Using HSE06 in the unnamed code, we searched for the pressure at which the volume per atom of KInP2S7 (C2) came to 25.51 Å³, within 0.10 Å³. Calculations could be done only for the settings 0, 0.5, 1 and 2 GPa, and no values between or beyond these were available.

The first setting tried was 0 GPa, and the result was 26.52 Å³. At this point the value was too high. From physics, pressure lowers the volume per atom. Following this, 0.5 GPa was run next and gave 25.55 Å³. As this was close enough to 25.51 Å³, the search was finished.